Screening crystals of space group R-3m that contain platinum for a given elastic constant C44

Using PBEsol in the unnamed code, we calculate the elastic constant C44 of 11 crystals of space group R-3m that contain platinum one by one until a value of 31 GPa, within 4 GPa, is found.

The following table lists the formation energy of the candidates, taken from earlier calculations.

```json
[
  {"candidate": "AuPt", "formation energy (eV/atom)": 0.0300},
  {"candidate": "Cs4PdPt", "formation energy (eV/atom)": 0.0787},
  {"candidate": "Pd5Pt3", "formation energy (eV/atom)": -0.0264},
  {"candidate": "Pt4GeTe5", "formation energy (eV/atom)": -0.1634},
  {"candidate": "Ta2Al3Pt", "formation energy (eV/atom)": -0.5961},
  {"candidate": "Cu5Pt3", "formation energy (eV/atom)": -0.1171},
  {"candidate": "Sc4GaPt3", "formation energy (eV/atom)": -1.0741},
  {"candidate": "Ti2Co3Pt3", "formation energy (eV/atom)": -0.5824},
  {"candidate": "K4PdPt", "formation energy (eV/atom)": 0.1744},
  {"candidate": "PtSnO2", "formation energy (eV/atom)": -0.6679},
  {"candidate": "Rb4PdPt", "formation energy (eV/atom)": 0.1782}
]
```

Among crystals of space group R-3m that contain platinum, a higher formation energy mostly goes with a lower elastic constant C44, according to earlier results. The search uses this trend.

We start with Pd5Pt3, which gives 56 GPa.

The value is too high. We therefore turn to K4PdPt, whose formation energy is higher at 0.1744 eV/atom, and obtain 8 GPa.

A straight line through the last two results puts the target at a formation energy of about 0.0782 eV/atom. Of the remaining candidates, Cs4PdPt comes nearest (0.0787 eV/atom), and it gives 7 GPa.

The result for Cs4PdPt moved away from the target, against the rule of thumb, so the formation energy is not the only factor. The search continues. Being below the target, the result calls for a lower formation energy. The next candidate, AuPt at 0.0300 eV/atom, gives 33 GPa.

This crystal is therefore the one sought, found after four runs.